Tuning the volume per atom of LaAsP2 (C2/m) by biaxial strain in the (010) plane

At which biaxial strain in the (010) plane does LaAsP2 (C2/m) have a volume per atom of 19.945 Å³, within 0.070 Å³? This is determined with PBEsol calculations in VASP. Permitted settings for the runs are -3, -1.5, 0, +1.5 and +3 %. Intermediate values are not available.

The first run, at +1.5 %, gives 20.955 Å³. The value is too high. Since stretching a crystal usually gives it more volume, the next run uses -1.5 %, which gives 20.291 Å³. From a straight line through the last two points, the target lies near -3.1 %. At -3 %, the nearest setting, the result is 19.993 Å³. This is close enough to 19.945 Å³. The search is complete.

All runs are collected in the following table in the order of execution.

| strain (%) | volume per atom (Å³) |
|---|---|
| 1.5 | 20.955 |
| -1.5 | 20.291 |
| -3 | 19.993 |